Reaching a target lattice parameter a in AlSb (zinc blende) by varying the pressure

Which pressure gives AlSb (zinc blende) a lattice parameter a of 6.0989 Å, within 0.0030 Å? We find out by calculation with rSCAN in GPAW. Only the settings 0, 0.5, 1 and 2 GPa are open to us.

The first run, at 0 GPa, gives 6.1690 Å. At this point the value is too high. A known fact helps here: pressure usually shortens the lattice parameters. It points the search toward 0.5 GPa. The value for 0.5 GPa is 6.1510 Å. A straight line through the last two runs reaches the target at about 1.95 GPa. The nearest available setting is 2 GPa. It gives 6.1009 Å. The target was 6.0989 Å. This result lies within the tolerance, so we stop after three runs.